This section looks for a mean nearest-neighbour distance of 2.66 Å among 12 crystals of space group P4/mmm, with a tolerance of 0.04 Å. Calculations use r2SCAN in VASP and are done one by one. We already have the mean atomic mass for every candidate, as follows.

| candidate | mean atomic mass (u) |
|---|---|
| NiPd2Sn | 97.6 |
| SrTiRu2O6 | 43.4 |
| Ti2AlAuO6 | 41.6 |
| SrHfAl2O6 | 41.6 |
| Ta2Al5Cu | 70.0 |
| Ba4CaSn5O15 | 56.9 |
| MgCd | 68.4 |
| Mg2SO | 24.2 |
| Cs2CaV4O12 | 36.9 |
| HgPt | 197.8 |
| NiCu5 | 62.7 |
| GaAuRe2 | 159.8 |

In earlier results for crystals of space group P4/mmm, mean atomic mass and mean nearest-neighbour distance mostly rise together. We pick candidates with this in mind.

The first candidate is Ba4CaSn5O15. Its mean nearest-neighbour distance comes out at 2.22 Å.

The result falls short of the target. We move to NiPd2Sn, with a higher mean atomic mass of 97.6 u, and get 2.77 Å.

The linear estimate for the mean atomic mass is about 89.5 u. Ta2Al5Cu comes closest among the remaining candidates, at 70.0 u. Result: 2.69 Å.

This crystal is the one that was looked for.